## Target lattice parameter c for MgCd2SnO4 (P4mm): search over pressure

At which pressure does the lattice parameter c of MgCd2SnO4 (P4mm) reach 7.3065 Å, within 0.0400 Å? We answer this with PET-MAD-S 1.6 calculations in UPET. We can run the calculation at 0, 2.5, 5, 7.5 and 10 GPa, but not at any other setting.

The first run, at 0 GPa, gives 7.5713 Å. The value so far is too high. Since pressure usually shortens the lattice parameters, the next run moves to 5 GPa. It gives 7.0935 Å. The straight line through the last two results meets the target at roughly 2.8 GPa. Running at the nearest setting, 2.5 GPa, gives 7.2919 Å. This is within the tolerance, so the search stops here.